## Picking one of the films that contain aluminium by its ionisation energy

In this exercise we look among 12 films that contain aluminium for one with an ionisation energy of 7.05 eV, within 0.04 eV. The ionisation energy is calculated for one candidate at a time with WC in GPAW 26.7.0. The crystal structures used here had been relaxed beforehand with r2SCAN.

For every candidate the band gap is known from earlier calculations, and the table below summarises these values.

```json
[
  {"candidate": "Al4CO4(110)", "crystal structure": "Cmc2_1", "film": "9.6 Å", "band gap (eV)": 0.21},
  {"candidate": "InAlSb2(11-20)", "crystal structure": "P3m1", "film": "6.7 Å", "band gap (eV)": 0.57},
  {"candidate": "Al3InN4(010)", "crystal structure": "Cm", "film": "8.0 Å", "band gap (eV)": 1.58},
  {"candidate": "Al3AsPN(11-20)", "crystal structure": "P3m1", "film": "3.7 Å", "band gap (eV)": 1.68},
  {"candidate": "AlInAsP(100)", "crystal structure": "Pmn2_1", "film": "8.2 Å", "band gap (eV)": 1.37},
  {"candidate": "Al2InSb3(100)", "crystal structure": "I-4m2", "film": "11.1 Å", "band gap (eV)": 0.53},
  {"candidate": "Al4InSb4P(100)", "crystal structure": "I-4", "film": "9.6 Å", "band gap (eV)": 0.52},
  {"candidate": "Al2SiGeO7(010)", "crystal structure": "Cm", "film": "11.8 Å", "band gap (eV)": 2.98},
  {"candidate": "GaAlN2(100)", "crystal structure": "Pca2_1", "film": "13.6 Å", "band gap (eV)": 2.25},
  {"candidate": "AlGaSbAs(11-20)", "crystal structure": "R3m", "film": "8.3 Å", "band gap (eV)": 0.85},
  {"candidate": "Li5AlO4(010)", "crystal structure": "Pmmn", "film": "12.8 Å", "band gap (eV)": 3.31},
  {"candidate": "AlBN2(11-20)", "crystal structure": "P3m1", "film": "7.1 Å", "band gap (eV)": 2.56}
]
```

We can guide the search with a trend seen in earlier results for films that contain aluminium: where the band gap is larger, the ionisation energy is mostly higher as well. Our first choice is Al3InN4(010). Its ionisation energy is 5.41 eV. Because the value is below the target, we look for a larger band gap and take Al2SiGeO7(010) (2.98 eV). Its result is 7.06 eV. This matches the target of 7.05 eV, so the search stops after two runs.